A search of crystals that contain barium for a specified minimum direct gap

We sought, among 12 crystals that contain barium, a crystal with a minimum direct gap of 2.110 eV to within 0.100 eV. Candidates were calculated one after another with PBE using GPAW.

For each candidate, the formation energy is already available from earlier calculations and is given in the table below.

```
candidate	structure	formation energy (eV/atom)
Ba3ZnP2O	P4/mmm	-1.243
Ba2YTaO6	Fm-3m	-3.158
Ba2TaAlO6	P4/mmm	-2.909
Ba2SrZr3O9	P-3m1	-3.278
BaSrHf2O6	Fm-3m	-3.298
BaZrSnPbO6	F-43m	-2.335
Ba2TaInO6	P4/mmm	-2.584
BaSrHf2O6	Imm2	-3.308
BaNb2P2O11	R-3m	-2.611
Ba3Te2Se	P-6m2	-1.816
BaSi3GeO9	P-6c2	-2.561
Ba3ZrHfSnO9	Amm2	-2.935
```

Earlier results for crystals that contain barium show that those with a higher formation energy mostly have a smaller minimum direct gap. This trend was used to guide the choice among the candidates. For Ba2TaInO6, the first candidate, the calculation yields 1.990 eV. To raise the result, we selected a crystal with a lower formation energy: BaNb2P2O11, at -2.611 eV/atom. Its calculation yields 2.056 eV. The result lies within the tolerance, and this crystal is therefore the one sought.